### Search over share of Ti replaced by Zr for the target volume per atom of TiOs (CsCl type)

Objective: find the share of Ti replaced by Zr at which the volume per atom of TiOs (CsCl type) reaches 15.33 Å³, within 0.10 Å³. Method: PBEsol calculations in ABINIT 10.8.3. Runs are available only at the following settings: 0, 33.3, 66.7 and 100 %.

At 66.7 %, the first result is 16.23 Å³. The value is too high, and the direction of change is not yet known. A second run at 33.3 % gives 15.32 Å³. This satisfies the tolerance, so no further runs are needed. Total: two runs.